Among 12 crystals that contain yttrium, I am looking for one with a band gap of 3.1 eV, within 0.2 eV. I calculate the band gap one candidate at a time with r2SCAN in GPAW 26.7.0. I did not relax the structures in this step. They come from an earlier relaxation with PBEsol. Here is the mean atomic mass of every candidate, known in advance.

```
candidate,structure,mean atomic mass (u)
YNi2Si2,I4/mmm,52.49
CsRbYTlCl6,F-43m,72.44
KYF4,R-3m,34.00
YAlS3,R-3c,42.41
Na3CaYS4,P-43m,36.24
YNi,Pnma,73.80
Y2AlN3,R3,41.14
YAl5N6,P3m1,25.65
KYS2,R-3m,48.03
YTe,WC type,108.25
CaY2Se4,spinel,76.25
Y2TlP3,P-6m2,79.19
```

Earlier results for crystals that contain yttrium indicate that the band gap tends to be smaller when the mean atomic mass is higher, so I chose candidates with this in mind.

Starting with KYS2, I get 2.7 eV for the band gap.

Since the result is too low, I moved to Y2AlN3, whose mean atomic mass is lower at 41.14 u. The result is 3.0 eV.

This crystal meets the target of 3.1 eV, and I stopped the search here.